## Finding a target bulk modulus within crystals of space group Imm2 that contain phosphorus

Using PET-MAD-S 1.6 in UPET, I calculate the bulk modulus of 11 crystals of space group Imm2 that contain phosphorus one at a time until one gives 68 GPa within 1 GPa.

Earlier calculations provide the formation energy for each candidate, as follows.

\begin{tabular}{lr}
\hline
candidate & formation energy (eV/atom) \\
\hline
Al5As2P3 & -0.68 \\
Ga5Sb2As2P & -0.34 \\
AlGa2AsP2 & -0.55 \\
In3SbAsP & -0.30 \\
Al3SbAsP & -0.49 \\
Al3Ga2P4N & -0.61 \\
Ga3SbAsP & -0.35 \\
In5Sb3P2 & -0.26 \\
AlGa2SbP2 & -0.40 \\
In5As4P & -0.38 \\
B3PN2 & -0.59 \\
\hline
\end{tabular}

I chose candidates with this in mind: among crystals of space group Imm2 that contain phosphorus, earlier results show that the bulk modulus is mostly lower where the formation energy is higher. My first calculation is for In5As4P and gives 57 GPa. Too low, so next comes AlGa2SbP2 with a lower formation energy of -0.40 eV/atom, giving 68 GPa. This crystal meets the target of 68 GPa, which ends the search.